## The effective electron mass of sheets that contain tin: a search for a target value

Which crystal should we pick? The candidates are 9 sheets that contain tin. The goal is an effective electron mass of 0.90 mₑ, within 0.03 mₑ. We compute the effective electron mass of each candidate separately, with LDA in SIESTA 5.4.2.

The table below lists the minimum direct gap for each candidate. These values come from earlier calculations.

\begin{tabular}{lrr}
\hline
candidate & form & minimum direct gap (eV) \\
\hline
ZrSn2S6 & single layer & 1.2 \\
InSnBiTe4 & single layer & 0.6 \\
PtSnSe2S2 & 2 layers & 1.0 \\
TiSn2S6 & single layer & 0.9 \\
SnS2 & single layer & 1.7 \\
GeSnBi4Te8 & 2 layers & 0.5 \\
Sn3PbO4 & 2 layers & 1.7 \\
HfSnO3 & 2 layers & 3.2 \\
GeSn2Se3S3 & 2 layers & 0.4 \\
\hline
\end{tabular}

For sheets that contain tin, past results show a trend. When the minimum direct gap is larger, the effective electron mass is mostly larger as well. We let this guide the search. Candidate one is GeSn2Se3S3, with a result of 0.32 mₑ. With the result below the target, the search moved to Sn3PbO4, whose minimum direct gap is larger at 1.7 eV, and obtained 0.36 mₑ. To bring the value up, the next candidate has a larger minimum direct gap: HfSnO3 (3.2 eV). The result is 0.92 mₑ. We have found the crystal we were looking for. The search is over.